The question is at which biaxial strain in its plane the band gap of NbReMo2S8 (single layer) reaches 0.70 eV, within 0.03 eV. We answer it with PBEsol calculations in GPAW 26.7.0. For this question, only the settings 0, +1, +2 and +3 % are open to us in the runs.

We begin with 0 %, which yields 1.19 eV. The first run used a setting at one end of the available range, and its result came out too high. Only settings on one side are left to try, so the next run uses +2 %. It gives 0.87 eV.

Drawing a straight line through the last two results, we expect the target near +3.1 %. The closest setting we can use is +3 %. It gives 0.69 eV. With this, the target of 0.70 eV is met within the tolerance, and the search stops.